For Na2PtO6 (R-3), the pressure is sought at which the volume per atom comes to 10.980 Å³, within 0.040 Å³. Each run is a calculation with PET-OMat-S+D3(BJ) in UPET. The set of settings at which calculations were possible is limited to 0, 1.5, 3 and 6 GPa.

A first run is made at 0 GPa, giving 11.420 Å³.

The value obtained so far is too high. Since pressure lowers the volume per atom, the next run uses 3 GPa, which gives 10.964 Å³.

With this result inside the tolerance, the search is complete after two runs.